The density is to be calculated, candidate by candidate, for 12 crystals that contain fluorine until one matches 3.3 g/cm³ within 0.2 g/cm³. All runs use PBEsol+D3(BJ) in GPAW 26.7.0.

The mean atomic mass of each candidate is already known and listed below.

```
candidate         structure  mean atomic mass (u)
NaF               rock salt                 20.99
RbCdF3     cubic perovskite                 50.97
HgF2               fluorite                 79.53
LiHF2                  R-3m                 11.49
MgF2                 rutile                 20.77
InHF2                P4/mmm                 38.46
NaHF2                  R-3m                 15.50
AgF               rock salt                 63.43
KCdF3      cubic perovskite                 41.70
NaAsF6                  R-3                 26.49
CdF2               fluorite                 50.14
NaBiF6                  R-3                 43.24
```

For crystals that contain fluorine, a higher density has mostly been found together with a higher mean atomic mass, and the selection relies on this.

We start with NaF, which gives 2.9 g/cm³.

Since the value lies below the target, we choose NaAsF6, a crystal with a higher mean atomic mass (26.49 u). It returns 3.3 g/cm³.

The search concludes with this crystal, which matches the target.